Using VASP 6.6.1 with PBE, runs at several values of the strain along [100] under uniaxial stress are made until the mean nearest-neighbour distance of FeAgO2 (Cmcm) is within 0.0010 Å of 2.0508 Å. Runs are available only at the following settings: 0, +1, +2 and +3 %.

At 0 %, the starting point, the result is 2.0362 Å. At this point the value is too low. We know that stretching a crystal usually moves its atoms apart. Following that, the next choice is +1 %, and the result is 2.0444 Å. From a straight line through the two latest results, the target should be reached at roughly +1.8 %. At +2 %, the nearest setting available, the result is 2.0509 Å. This result is close enough to the target of 2.0508 Å, and the search stops after three runs.